The search covers 15 crystals that contain platinum. For each candidate, UPET calculates the density with PET-OMat-S. The target is 7.103 g/cm³, with a tolerance of 0.300 g/cm³.

For all candidates, the mean atomic mass is known in advance. It is listed in the following table.

```
candidate       structure  mean atomic mass (u)
MnPtSb       half-Heusler                 123.9
HfPt6Si6           P6/mmm                 116.7
Pd3PtS4              Fmmm                  80.3
Ti4CoPt3Si8            Pm                  66.3
Ga3Pt2              P-3m1                 119.9
NaPt2         cubic Laves                 137.7
CoCu2Pt2Rh           Pmm2                 113.2
CoPdPt               Imm2                 120.1
FePd2Pt              Pmmm                 115.9
Ti2Pt2SiGe          P-4m2                  97.8
MnCoPdPt5            Pmm2                 149.5
ZnNiCuPt             Pmm2                  95.7
Al5Cu4Pt             C2/m                  58.4
CoCu6Pt            P4/mmm                  79.4
CoPdPt               P3m1                 120.1
```

Earlier results cover crystals that contain platinum. They show that a higher mean atomic mass mostly comes with a higher density. The workflow uses this to pick candidates.

1. The first candidate is MnPtSb. Its density comes out as 10.217 g/cm³.
2. This result is too high. The next candidate therefore has a lower mean atomic mass. It is ZnNiCuPt, with a mean atomic mass of 95.7 u. Its result is 12.205 g/cm³.
3. The rule of thumb fails for ZnNiCuPt, whose result moved away from the target. This shows that the mean atomic mass does not explain everything. The search proceeds. Since the value is too high, the next crystal needs a lower mean atomic mass. Al5Cu4Pt has a mean atomic mass of 58.4 u. Its calculated value is 6.726 g/cm³.
4. From the two latest results, a linear estimate puts the target at a mean atomic mass of 61.0 u. The next candidate is Ti4CoPt3Si8, whose mean atomic mass is 66.3 u. The calculation gives 7.196 g/cm³.

The target of 7.103 g/cm³ is met by this crystal. The search stops after four runs.